Which of 12 crystals of space group R-3m has a minimum direct gap of 3.57 eV, within 0.20 eV? The minimum direct gap is calculated for one candidate at a time, with HSE06@PBE in GPAW. Structures come from an earlier relaxation with r2SCAN. Candidates and their known mean atomic mass:

```json
[
  {"candidate": "LiN3", "mean atomic mass (u)": 12.2},
  {"candidate": "Ba2CaB2O6", "mean atomic mass (u)": 39.3},
  {"candidate": "NaBiF4", "mean atomic mass (u)": 51.3},
  {"candidate": "InP", "mean atomic mass (u)": 72.9},
  {"candidate": "KPt2S3", "mean atomic mass (u)": 87.6},
  {"candidate": "NaPF4", "mean atomic mass (u)": 21.7},
  {"candidate": "CsPt2S3", "mean atomic mass (u)": 103.2},
  {"candidate": "BaMgC2O6", "mean atomic mass (u)": 28.2},
  {"candidate": "RbPt2S3", "mean atomic mass (u)": 95.3},
  {"candidate": "Sr3Nb2O8", "mean atomic mass (u)": 44.4},
  {"candidate": "CsLaS2", "mean atomic mass (u)": 84.0},
  {"candidate": "NaAuBr2", "mean atomic mass (u)": 94.9}
]
```

Guide for this search: among crystals of space group R-3m, those with a higher mean atomic mass mostly have a smaller minimum direct gap. This comes from earlier results.

1. Candidate 1 is LiN3. The calculated minimum direct gap is 5.48 eV.
2. The result is above the target. Ba2CaB2O6 has a higher mean atomic mass (39.3 u) and is tried next. It gives 6.03 eV.
3. Unexpected: Ba2CaB2O6 ends up further from the target. The mean atomic mass is not the whole story. The search continues. A higher mean atomic mass is needed after this high result, and CsLaS2, at 84.0 u, is calculated next, giving 3.60 eV.

This crystal fits. The search is complete after three runs.